Which thickness of a film with (100) faces gives NbW2Mo3 (C2/m) a density of states near the Fermi level of 0.785 states/eV per atom, to within 0.030 states/eV per atom? PBEsol runs in CP2K settle this. Structures had been relaxed with r2SCAN before these calculations. The accessible settings are limited to 4.7, 9.5, 14.2 and 19 Å.

The first run, at 4.7 Å, gives 1.285 states/eV per atom. Since the first run sat at one end of the range and came out too high, only the settings on the opposite side are left. 9.5 Å is next and gives 0.786 states/eV per atom. With 0.786 states/eV per atom, the setting 9.5 Å meets the target of 0.785 states/eV per atom.